For Zn4Cu4AsP3 (P-43m), the biaxial strain in the (001) plane was varied to bring the in-plane stress to -2.043 GPa, within 0.400 GPa. Each run was a PBE calculation in VASP 6.6.1. For this question, the available settings were -3, -1.5, +1.5 and +3 %, and each run used one of these values.

At +1.5 %, the first calculation gave 1.158 GPa. At this point the value was too high. From physics, more stretching needs more tensile stress. Following this, -1.5 % was run next and gave -1.361 GPa. A straight line through the last two runs reached the target at about -2.3 %. The nearest available setting was -3 %, which gave -3.205 GPa. Although the target of -2.043 GPa fell between the results of -3 % and -1.5 %, neither of these neighbouring settings came within the tolerance, so the search found no setting. The nearest result was -1.361 GPa, obtained with -1.5 %. Linear interpolation placed the target at roughly -2.1 %.

The runs were recorded in the table below in the same order as they were made.

```
strain (%)  in-plane stress (GPa)
1.5                         1.158
-1.5                       -1.361
-3                         -3.205
```